Screening crystals of three elements by maximum zone-centre phonon frequency without LO shift

Our goal is a maximum zone-centre phonon frequency without LO shift of 601.7 cm⁻¹, within 20.0 cm⁻¹, among 12 crystals of three elements. We run PET-OMAD-S in UPET 0.3.1 on one candidate at a time.

The following table gives the known mean atomic mass for each candidate.

```
candidate     structure  mean atomic mass (u)
NbNiSi     half-Heusler                 59.89
HfTi4N5            R-3m                 44.00
Ti3AlC            Pm-3m                 36.52
Ti10SiGe5          Amm2                 54.37
Ca3GeN            Pm-3m                 41.37
Zr4As4C          I4/mmm                 75.18
TiCdAs2             R3m                 77.53
Sc3BiN4            C2/m                 49.98
ZrW3N4            Pm-3m                 87.35
Ti2VC3            P-3m1                 30.45
Sc3Al2N5           Immm                 25.89
Al2Cu5Ag           R-3m                 59.95
```

Earlier results for crystals of three elements show that those with a higher mean atomic mass mostly have a lower maximum zone-centre phonon frequency without LO shift. We use this to guide the choice.

The search begins with Al2Cu5Ag. Its maximum zone-centre phonon frequency without LO shift is 275.1 cm⁻¹.

The value is below the target, so we go to a lower mean atomic mass. Sc3Al2N5, with 25.89 u, gives 699.5 cm⁻¹.

Fitting a straight line to the last two results gives a mean atomic mass of about 33.74 u. The best match left is Ti3AlC (36.52 u), which comes out at 711.0 cm⁻¹.

The result for Ti3AlC breaks the rule of thumb, a reminder that the mean atomic mass is not the only factor. The search continues. Since the result is too high, the next candidate should have a higher mean atomic mass. We take Sc3BiN4 (49.98 u) and get 594.8 cm⁻¹.

That matches the target within the tolerance, and the search ends with this crystal.